### Finding the pressure at which K2Te (antifluorite) has the wanted minimum direct gap

The question for K2Te (antifluorite) is at which pressure its minimum direct gap reaches 4.324 eV, within 0.030 eV. We answer it with mBJ calculations in VASP. The crystal structures were relaxed beforehand with r2SCAN, a different method from the one used for these values. The setup allows runs at 0, 1, 2 and 4 GPa only, and nothing in between.

The search begins at 0 GPa, with a result of 3.984 eV. The first run already used the setting at the end of the range, and its value came out too low. Only settings on one side remain, so the next run used 2 GPa, which gave 4.321 eV. With 4.321 eV at 2 GPa, the target is reached, and the search is complete after two runs.